Which share of Zn replaced by Mg puts the lattice parameter a of ZnCl2 (Pna2_1) at 6.5017 Å, allowing 0.0100 Å either way? Runs with PBEsol in VASP provide the answer. The calculations could be run only at 0, 25, 50, 75 and 100 %.

The first run, at 0 %, gives 6.3812 Å. The first result, from an end of the range, was too low. All remaining settings lie on one side of it. The next choice is 50 %. That run returns 6.5010 Å. This meets the target closely enough, and the search ends.